## Tuning the maximum zone-centre vibration frequency of Ga2TeSe (single layer) by share of Se replaced by S

The target is a maximum zone-centre vibration frequency of 277.2 cm⁻¹ for Ga2TeSe (single layer), with an accepted deviation of 0.7 cm⁻¹. The required share of Se replaced by S is found from a series of PET-OMat-S calculations in UPET 0.3.1. Only the settings 0, 33.3, 66.7 and 100 % are available for runs.

The search is started at 100 %, where 291.8 cm⁻¹ is found. With the first run made at a limit of the range and its value too high, settings on only one side are left for consideration. 66.7 % is selected next. The result is 289.0 cm⁻¹. The direction of the last step was correct, but its size was too small. A further step to 33.3 % gives 284.4 cm⁻¹. To continue the change that moved the value toward the target, the next run is placed at 0 %. The result is 277.3 cm⁻¹. With this result inside the tolerance, the search is complete after four runs.